Setting the mean nearest-neighbour distance of MgPb4Se2S3 (Cm) by variation of shear strain between [001] and [010]

The question is at which shear strain between [001] and [010] the mean nearest-neighbour distance of MgPb4Se2S3 (Cm) reaches 2.7831 Å, within 0.0020 Å. Calculations with PET-OMAD-S in UPET 0.3.1 are used to answer it. It should be recorded that runs were possible at 0, +1.5, +3 and +4.5 % and at no other settings.

The series began at 0 %, with a result of 2.7912 Å. Because the first run was made at the extreme setting and its result was too high, the search can proceed in one direction only. The run at +1.5 % followed and gave 2.7829 Å. The target is thus met within the tolerance, and the search concludes.